Tuning the volume per atom of Te (P3_121) by share of Te replaced by Se

For Te (P3_121), the volume per atom depends on the share of Te replaced by Se. Using r2SCAN+D3(BJ) in the unnamed code, we search for the share of Te replaced by Se that gives 28.1 Å³, within 0.4 Å³. Consider only 0, 16.7, 50, 83.3 and 100 %, since runs at any other setting are not possible here.

We begin at 50 % and obtain 30.4 Å³. Since the value is too high and one run does not fix the direction, a second point is taken at 16.7 %. It gives 33.1 Å³.

A straight line through the last two runs reaches the target at about 78 %. The nearest available setting is 83.3 %, which gives 28.3 Å³. The result is within the tolerance of the target value, so no further run is needed. The search took three runs.